We looked for the biaxial strain in the (001) plane at which the volume per atom of LiZnP (half-Heusler) comes to 15.56 Å³, allowing a tolerance of 0.05 Å³. Each run used PBE in SIESTA 5.4.2. Calculations are available only at the following settings: -2, -1, 0, +1 and +2 %.

At 0 %, the starting point, the result is 15.97 Å³. The value so far is too high. Since stretching a crystal usually gives it more volume, the next setting to try is −2 %, which gives 15.48 Å³. Since the runs at −2 % and 0 % bracket the target, we tried −1 %, which lies between them, and obtained 15.72 Å³. Here the available settings are simply too coarse. The target of 15.56 Å³ falls between neighbouring settings −2 % and −1 %, and neither result is within the tolerance. Interpolating in a straight line gives about −1.7 %. The closest actual result is 15.48 Å³, for −2 %.